## On the biaxial strain in the (001) plane required for a chosen density in RbTl5BrCl5 (Pmmm)

The aim is to find the biaxial strain in the (001) plane that brings the density of RbTl5BrCl5 (Pmmm) to 5.373 g/cm³ with a tolerance of 0.007 g/cm³. Calculations are carried out at the PBE level in the unnamed plane-wave code. Runs are available exclusively at -2.4, -1.6, -0.8 and 0 %, and no intermediate settings were examined.

Starting at 0 %, we obtain 5.242 g/cm³. The present value is too low. Because stretching a crystal usually lowers its density, the appropriate next setting is -0.8 %, and this yields 5.287 g/cm³. From a linear estimate through the last two points, the target should lie at roughly -2.33 %. At -2.4 %, the closest available setting, we obtain 5.376 g/cm³. The target is reproduced within the tolerance, and the search terminates at this point.